We seek the biaxial strain in the (0001) plane at which HgZnTe2 (P3m1) has a mean nearest-neighbour distance of 2.7164 Å, within 0.0010 Å. The calculations use PBE in GPAW 26.7.0. The search is limited to the settings -1.5, -0.75, 0, +0.75 and +1.5 %.

The search begins at 0 %. This gives 2.7295 Å. The value so far is too high. We know that stretching a crystal usually moves its atoms apart. The next setting is therefore -0.75 %. It gives 2.7231 Å. Draw a straight line through the last two points. It meets the target near -1.54 %. At -1.5 %, the closest setting, we get 2.7166 Å. This is within the tolerance. The search ends.